**Finding the pressure that gives CsAu (CsCl type) the density we want**

Which pressure gives CsAu (CsCl type) a density of 8.47 g/cm³, to within 0.10 g/cm³? We find out by calculating with PBEsol in Quantum ESPRESSO 7.5. The settings we can actually compute are 0, 2, 4 and 8 GPa, and that is the full list.

Running first at 0 GPa, we get 7.67 g/cm³. Right now we are too low. Here the physics helps: pressure raises the density. That points us to 4 GPa, which gives 9.05 g/cm³. If we draw a straight line through the last two points, it reaches the target near 2.3 GPa. We run the closest available setting, 2 GPa, and get 8.47 g/cm³. That is within the tolerance, so we stop here after three runs.